We are looking for a crystal among 14 films with (100) faces whose ionisation energy is 3.29 eV, give or take 0.10 eV. Each candidate is calculated separately with r2SCAN in VASP. Before running these calculations, we relaxed all structures with PBEsol. From earlier calculations we already know the band gap of every candidate. The values are collected here:

| candidate | crystal structure | film | band gap (eV) |
|---|---|---|---|
| NaAlSi(100) | P4/nmm | 4.1 Å | 0.603 |
| MgCd4Te3Se2(100) | I-4m2 | 9.0 Å | 1.871 |
| BaIF(100) | P4/nmm | 11.5 Å | 4.336 |
| CdCu2GeSe4(100) | I-42m | 14.3 Å | 0.867 |
| Y3P3S2O10(100) | – | 10 Å, S at the surface | 3.277 |
| ZnSiO3(100) | C2/m | 11.8 Å | 2.019 |
| SiGeO4(100) | Cmmm | 12.1 Å | 3.493 |
| Mg10Zn3Sn2O15(100) | – | 13 Å, Sn at the surface | 1.093 |
| HfTiO4(100) | – | 8 Å, O at the surface | 3.473 |
| Cd5TeSe2S2(100) | Imm2 | 6.4 Å | 2.026 |
| Te2Se(100) | C2 | 10.8 Å | 0.753 |
| SiO2(100) | Pna2_1 | 5.1 Å | 6.371 |
| CdPbSe2(100) | Pmn2_1 | 4.0 Å | 1.348 |
| NbGaO4(100) | C2/m | 11.9 Å | 3.707 |

For films with (100) faces, earlier results suggest that the band gap and the ionisation energy rise together: a larger band gap mostly means a higher ionisation energy. The choice of candidate follows this rule.

We start with NbGaO4(100), which gives 8.03 eV. Since the result is too high, the next candidate should have a smaller band gap. We take NaAlSi(100) (0.603 eV) and get 3.26 eV. This crystal meets the target of 3.29 eV within the tolerance, so we stop after two runs.